This search covers 12 crystals of space group Pm. The target formation energy is -0.1500 eV/atom, with a tolerance of 0.0300 eV/atom. One candidate at a time is calculated with PBEsol, using Quantum ESPRESSO.

The mean nearest-neighbour distance of every candidate is known from earlier calculations. It is shown below.

| candidate | mean nearest-neighbour distance (Å) |
|---|---|
| Cd3HgSe4 | 2.64 |
| AlGaAsP | 2.39 |
| AlCd2Ru | 2.61 |
| Al2CdHg3Pd2 | 2.64 |
| CoNi2PtSi2Ge2 | 2.31 |
| Zr3HfSi4 | 2.58 |
| YAlGa2As4 | 2.48 |
| Zr2TiPdSi4 | 2.57 |
| KLaHfTiO6 | 2.09 |
| Zr2TiPtSi4 | 2.53 |
| Ta2NbCN2 | 2.08 |
| AgAu3Hg4Te4I4 | 2.72 |

Earlier results for crystals of space group Pm show a pattern. Those with a larger mean nearest-neighbour distance mostly have a higher formation energy. This guides our choice among them.

The first candidate is Zr3HfSi4. Its formation energy comes out at -0.9958 eV/atom. The result is too low. The search moves to a larger mean nearest-neighbour distance. The next candidate is AgAu3Hg4Te4I4, at 2.72 Å. It yields -0.1622 eV/atom. The value meets the target of -0.1500 eV/atom. The search ends with this crystal.